# Tuning the density of WMoC (Pnc2) through the strain along [100] under uniaxial stress

The goal is to find the strain along [100] under uniaxial stress at which the density of WMoC (Pnc2) comes to 12.845 g/cm³, give or take 0.008 g/cm³. The tool for this is r2SCAN, run in VASP 6.6.1. Runs were possible at a fixed set of values, namely 0, +1, +2 and +3 %.

The first run, at +3 %, gives 12.786 g/cm³. The value stands too low at this point. Because stretching a crystal usually lowers its density, the right move is clear. The search goes to +1 %. There it finds 12.899 g/cm³. A straight line through the last two runs reaches the target at about +2.0 %. The nearest available setting is +2 %, which gives 12.843 g/cm³. That counts as a match for 12.845 g/cm³. The search stops after three runs.